**Finding the shear strain between [001] and [110] that gives InP (zinc blende) a target band gap**

We want the shear strain between [001] and [110] at which InP (zinc blende) has a band gap of 0.43 eV, give or take 0.01 eV. The runs below use PBEsol in VASP. You can't pick an arbitrary value here. Runs are possible only at 0, +1.8, +3.6 and +5.4 %.

At 0 % the result is 0.57 eV. Too high on the first try, and that try was already at one end of the range. So the remaining candidates all lie on one side, and the next run uses +3.6 %, giving 0.43 eV. That meets the target within the tolerance, and the search ends here.